**Finding the shear strain between [1-100] and [11-20] that gives GeO2 (P3_121) a chosen minimum direct gap**

For GeO2 (P3_121), which shear strain between [1-100] and [11-20] gives a minimum direct gap of 5.477 eV? Within 0.006 eV is close enough. Calculations with HSE06 in the unnamed code will tell. The structures were relaxed beforehand with r2SCAN. Calculations can be run at 0, +2.25, +4.5 and +6.75 %, and at no other setting.

Run one, at 0 %, returns 5.522 eV. Starting at an extreme setting gave a value that was too high. Only one direction is now open. The next run uses +4.5 % and returns 5.464 eV. Since the target falls between the values at 0 % and +4.5 %, we pick +2.25 % next. It yields 5.493 eV. Settings +2.25 % and +4.5 % sit next to each other. Their results lie either side of 5.477 eV. Neither falls within the tolerance. The best available is +4.5 %, at 5.464 eV. Drawing a line between the two results gives about +3.5 %.